### Setting the band gap of SrF2 (fluorite) by pressure

For SrF2 (fluorite), the pressure is varied until the band gap equals 7.04 eV within 0.03 eV. Each run is a PBE calculation in VASP 6.6.1. The set of permitted settings is 0, 2, 4, 6 and 8 GPa. Runs outside this set are not possible.

Starting at 0 GPa, the calculation gives 6.74 eV. The extreme setting used first gave a value below the target, so the search continues on one side only, with 4 GPa. The result is 7.03 eV. The target of 7.04 eV is met within tolerance, and the search stops here.